At what biaxial strain in the (10-10) plane does the strain normal to the plane of SiC (P6_3mc) reach -1.0 %, to within 0.1 %? This question is addressed here by calculations with PET-MAD-S 1.6 in UPET. The set of settings at which calculations were possible is limited to -3, -1.5, +1.5 and +3 %.

A first run is made at -1.5 %, giving 0.5 %. At this stage the result is too high. It is known that a crystal that is stretched in a plane usually gets thinner across it, and the search therefore moves to +1.5 %. This setting gives -0.5 %. The last two results, joined by a straight line, indicate a setting of about +3.0 %. The next run uses the closest available value, +3 %, and gives -1.0 %. Since this agrees with the target of -1.0 % to within the tolerance, the search concludes after three runs.